Which of these 11 crystals of four elements has a bulk modulus of 56.12 GPa, within 0.80 GPa? We find out by running Stillinger-Weber in LAMMPS on one candidate at a time. Here is the mean nearest-neighbour distance for each candidate, taken from earlier calculations.

```json
[
  {"candidate": "ZnCd2Hg2S5", "structure": "Imm2", "mean nearest-neighbour distance (Å)": 2.477},
  {"candidate": "Zn8Te4SeS3", "structure": "I-4m2", "mean nearest-neighbour distance (Å)": 2.458},
  {"candidate": "Cd2HgSeS2", "structure": "Imm2", "mean nearest-neighbour distance (Å)": 2.546},
  {"candidate": "Zn2Cd3HgS6", "structure": "P3m1", "mean nearest-neighbour distance (Å)": 2.429},
  {"candidate": "Cd5HgTeSe5", "structure": "P3m1", "mean nearest-neighbour distance (Å)": 2.633},
  {"candidate": "ZnCd3HgSe5", "structure": "Cm", "mean nearest-neighbour distance (Å)": 2.558},
  {"candidate": "Hg5TeSe2S2", "structure": "C222", "mean nearest-neighbour distance (Å)": 2.607},
  {"candidate": "ZnCd3SeS3", "structure": "Ima2", "mean nearest-neighbour distance (Å)": 2.456},
  {"candidate": "Zn3HgTeSe3", "structure": "Cm", "mean nearest-neighbour distance (Å)": 2.509},
  {"candidate": "ZnCd4TeS4", "structure": "I-4m2", "mean nearest-neighbour distance (Å)": 2.510},
  {"candidate": "Zn3CdTe3S", "structure": "Pm", "mean nearest-neighbour distance (Å)": 2.537}
]
```

If we look at earlier results for crystals of four elements, a larger mean nearest-neighbour distance mostly comes with a lower bulk modulus. We choose the next candidate with that in mind. We begin with Cd2HgSeS2 and get 59.22 GPa. The result is above the target, so we go for a larger mean nearest-neighbour distance. With ZnCd3HgSe5, at 2.558 Å, we get 55.77 GPa. So this is the crystal we are looking for, and we stop after two runs.